## The band gap of WMo3Te5Se3 (P3m1) as we varied the biaxial strain in the (0001) plane

What we set out to find was the biaxial strain in the (0001) plane that brought the band gap of WMo3Te5Se3 (P3m1) to 0.23 eV within 0.01 eV, using LDA calculations in PySCF. We did not relax the structures in these runs. That had been done beforehand with rev-vdW-DF2. Only the settings -3, -1.5, 0 and +3 % are admissible for the calculations.

To begin with we ran at 0 %, and the result was 0.16 eV. The value so far was too low. One point could not tell us the direction, so a second run at -3 % was needed, and it gave 0.27 eV. Going by a straight line through the two latest results, the target sat at roughly -1.9 %. The closest setting on offer was -1.5 %, which came out at 0.20 eV. No available setting gave a result within the tolerance of the target. The two neighbours -3 % and -1.5 % straddled 0.23 eV, and -1.5 % was the closer of them, with 0.20 eV. A straight line through both results crossed the target near -2.1 %.